For Re2MoSe4 (P1), we are looking for the biaxial strain in the (001) plane that gives a band gap of 0.982 eV within 0.005 eV. Each run is a PBEsol calculation in GPAW 26.7.0. The crystal structures were relaxed beforehand with r2SCAN. Runs are only possible at -1.6, -0.8, 0, +0.8 and +1.6 %.

We started at 0 % and got 1.072 eV. Too high so far. To see which way the value moves, we ran a second point at +1.6 % and got 1.084 eV. That step went the wrong way, so we crossed to the other side, at -0.8 %. It gives 1.030 eV. The last step helped but did not reach the target, so we continued to -1.6 %. The result is 0.979 eV. With that inside the tolerance, we can stop. The search used four runs altogether. Between the runs, the value would hit exactly 0.982 eV at roughly -1.553 %, going by interpolation.

The runs above are summed up in the table that follows, in the order we ran them.

```
strain (%)  band gap (eV)
0                   1.072
1.6                 1.084
-0.8                1.030
-1.6                0.979
```